**Finding the biaxial strain in its plane that gives BiSbTe3 (single layer) a target band gap**

For BiSbTe3 (single layer) we ask which biaxial strain in its plane gives a band gap of 0.631 eV within 0.010 eV. The answer comes from a series of PBEsol calculations carried out in VASP. The available settings are -0.75, 0, +0.75 and +1.5 %, and no others can be used for a run.

Our first calculation is at 0 %. It gives 0.776 eV. That is too high, and from a single run we cannot tell which way to go. A second run at +1.5 % gives 0.631 eV. That is within the tolerance, and the search ends here.